# Finding a crystal with the wanted mean nearest-neighbour distance among crystals that contain lanthanum

Among 12 crystals that contain lanthanum, we look for one with a mean nearest-neighbour distance of 2.540 Å, to within 0.040 Å. Each candidate is calculated in turn, with PET-OMat-S in UPET 0.3.1.

The mean atomic mass is already known for every candidate, as listed below.

| candidate | mean atomic mass (u) |
|---|---|
| LaNdBi2 (R-3m) | 175.3 |
| LaNbO4 (P-4m2) | 49.3 |
| LaGaO3 (Pnma) | 51.3 |
| LaRhSi3 (I4mm) | 65.2 |
| LaLuB4C4 (P4/m) | 40.5 |
| LaNi2Si2 (I4/mmm) | 62.5 |
| LaFe2Si2 (I4/mmm) | 61.4 |
| La3Ir2 (R-3) | 160.2 |
| LaRe2SiC (Cmcm) | 110.3 |
| LaPd3 (Cu3Au type) | 114.5 |
| LaTlO3 (cubic perovskite) | 78.3 |
| LaGdNi4 (F-43m) | 88.5 |

Among crystals that contain lanthanum, a higher mean atomic mass mostly goes with a larger mean nearest-neighbour distance, according to earlier results. That helps us pick the next candidate. First up is LaGdNi4, with a mean nearest-neighbour distance of 2.709 Å. Above the target, so we choose LaRhSi3, whose mean atomic mass of 65.2 u is lower, and obtain 2.543 Å. The result for LaRhSi3 is 2.543 Å, which meets the target of 2.540 Å, and we stop after two runs.